At what strain along [001] under uniaxial stress does the volume per atom of Mg2C (antifluorite) reach 12.36 Å³, within 0.02 Å³? Calculations with LDA in GPAW answer this. For this search, the available settings are -3.6, -2.4, -1.2 and 0 %. Values in between cannot be calculated.

We start at 0 %. The result is 12.81 Å³. We know that stretching a crystal usually gives it more volume. The current value is too high. This points to −1.2 % as the next setting. The result is 12.66 Å³.

Next comes a linear estimate. The last two runs point to about −3.6 %. At −3.6 %, the closest setting, the result is 12.37 Å³. It meets the tolerance. In total the search took three runs.

All runs so far appear in the next table. They are given in the order in which they were made.

```
strain (%)  volume per atom (Å³)
0                          12.81
−1.2                       12.66
−3.6                       12.37
```